For Al2SbAs (R3m) I look for the share of As replaced by P that brings the Young's modulus to 63.8 GPa within 0.6 GPa. The runs are SevenNet-l3i5 calculations done in SevenNet. I can only run calculations at the following settings: 0, 33.3, 66.7 and 100 %.

I start at 66.7 % and obtain 67.6 GPa. The value is above the target. A single run does not tell me the direction, so I try 0 % next and get 60.4 GPa. The linear estimate through the last two points is 31 %. Taking the nearest available setting, 33.3 %, I obtain 63.9 GPa. This meets the target of 63.8 GPa within the tolerance, so no further run is needed.